Here is how I searched 8 crystals of space group P4/nmm for a density of states near the Fermi level of 0.33 states/eV per atom, within 0.03 states/eV per atom. The runs used optB86b-vdW in VASP, one candidate at a time. Before these runs, the structures were relaxed with a different method, r2SCAN. The table lists the mean atomic mass of each candidate. These values were known beforehand.

| candidate | mean atomic mass (u) |
|---|---|
| NaAlGe | 40.87 |
| TiHg | 124.23 |
| SrCu2Sb2 | 91.65 |
| TiPd | 77.14 |
| ZrCoBC | 43.24 |
| Zn2SeS | 60.45 |
| TiPt | 121.47 |
| TiAu | 122.42 |

Among crystals of space group P4/nmm, a higher mean atomic mass mostly goes with a higher density of states near the Fermi level. That guides the choice here.

The first candidate was TiPd. Its density of states near the Fermi level came out at 1.07 states/eV per atom. That is too high, so I picked a crystal with a lower mean atomic mass: NaAlGe, at 40.87 u. It gave 0.13 states/eV per atom. The last two results, on a straight line, call for a mean atomic mass near 48.59 u. Among the remaining crystals, ZrCoBC is closest with 43.24 u. Its result was 0.31 states/eV per atom. ZrCoBC hits the target at 0.31 states/eV per atom, after three runs.